Matching a wanted formation energy within crystals of space group I4_1md

This search looks among 10 crystals of space group I4_1md for one whose formation energy equals -0.64 eV/atom, within 0.09 eV/atom. Candidates are calculated one after the other with PBEsol in VASP. Earlier calculations provide the volume per atom for every candidate, as shown in the following table.

| candidate | volume per atom (Å³) |
|---|---|
| HfSnO4 | 12.319 |
| BaInAs | 31.188 |
| TiVO4 | 10.038 |
| HfSiO4 | 10.126 |
| Ba2S3 | 27.551 |
| LiVF4 | 10.701 |
| LaRhAs | 21.381 |
| BaInBi | 36.962 |
| HfGeO4 | 10.952 |
| CaCuAs | 19.712 |

The choice of candidates is guided by earlier results for crystals of space group I4_1md: there, a larger volume per atom mostly comes with a higher formation energy.

The search begins with HfGeO4, which gives -2.63 eV/atom. Since the value is too low, a candidate with a larger volume per atom is chosen next. This is BaInAs, whose volume per atom is 31.188 Å³, and its result is -0.66 eV/atom. This crystal is the one that was looked for, so the search ends here.